We looked for the shear strain between [001] and [110] that brings the band gap of CdTe (zinc blende) to 2.374 eV (tolerance 0.006 eV), calculating with MN15 in VASP. We can carry out calculations at 0, +1.5, +3 and +4.5 %, and at no other settings.

A first calculation at 0 % yields 2.412 eV. Starting from an extreme setting gave a value above the target. That leaves only the settings on one side, and +3 % comes next, at 2.331 eV. Linearly, the target should lie near +1.4 %. The closest setting available is +1.5 %, and it gives 2.373 eV. This is close enough to 2.374 eV, and the search ends after three runs.

For reference, the table below gives every run in the order it was made.

| strain (%) | band gap (eV) |
|---|---|
| 0 | 2.412 |
| 3 | 2.331 |
| 1.5 | 2.373 |